Choice of biaxial strain in the (0001) plane for a required band gap in SiO2 (P3_221)

The band gap of SiO2 (P3_221) depends on the biaxial strain in the (0001) plane. Target: 5.82 eV, tolerance 0.01 eV. Each run is a PBEsol calculation in Quantum ESPRESSO. The run grid is fixed at -2.4, -1.2, 0, +1.2 and +2.4 %. Points between these settings cannot be run.

The first run is at -2.4 %. It gives 5.84 eV. Too high on the first run, which used an end setting. The remaining settings all lie on one side. Next: 0 %. Result: 5.72 eV. The results at -2.4 % and 0 % bracket the target. We run at -1.2 %. Result: 5.78 eV. No available setting hits the target. 5.82 eV lies between the results of the adjacent settings -2.4 % and -1.2 %, and both are outside the tolerance. The nearer one is -2.4 %, at 5.84 eV. A linear estimate places the target at about -2.0 %.